Matching a wanted longitudinal speed of sound among crystals that contain antimony

To find a longitudinal speed of sound of 5.20 km/s, within 0.06 km/s, among 8 crystals that contain antimony, we calculate the longitudinal speed of sound of single candidates in turn, with optB88-vdW in CP2K 2026.2. We start from the mean atomic mass of the candidates, known in advance and given in the following table.

\begin{tabular}{lr}
\hline
candidate & mean atomic mass (u) \\
\hline
AlGaSbP (Pmm2) & 62.36 \\
In2SbAs (R3m) & 106.58 \\
Al2Ga2Sb3P (Cmm2) & 73.71 \\
Al2SbAs (R3m) & 62.66 \\
Ca6BiSbN2 (Fm-3m) & 59.92 \\
AlGaInSb3 (P3m1) & 96.13 \\
InBSb2 (R3m) & 92.29 \\
AlSb (zinc blende) & 74.37 \\
\hline
\end{tabular}

Among crystals that contain antimony, a higher mean atomic mass has mostly gone together with a lower longitudinal speed of sound in earlier results, and this guides our choice.

Starting with AlGaInSb3, we obtain 3.87 km/s. The result is below the target. We therefore try Al2SbAs, with a lower mean atomic mass of 62.66 u, and obtain 5.13 km/s. A linear estimate from the last two results points to a mean atomic mass of about 60.80 u. Of those left, Ca6BiSbN2 is nearest at 59.92 u. It gives 5.39 km/s. This is too high, so we turn to a crystal with a higher mean atomic mass: AlGaSbP, whose mean atomic mass is 62.36 u. It gives 5.17 km/s. This is the crystal we were looking for, and the search ends here after four runs.